Using rSCAN in GPAW, we look for the share of Cl replaced by I at which the band gap of CsPbCl3 (cubic perovskite) comes to 2.38 eV, with a tolerance of 0.04 eV. The calculations use crystal structures that we relax beforehand with r2SCAN. For this question, the available settings are 0, 33.3, 66.7 and 100 %, and we cannot compute any values in between.

At 66.7 %, our first run yields 1.70 eV.

Because the result is too low and one run gives no direction, we add a run at 0 %, which yields 2.38 eV.

This meets the target of 2.38 eV within the tolerance, and the search finishes after two runs.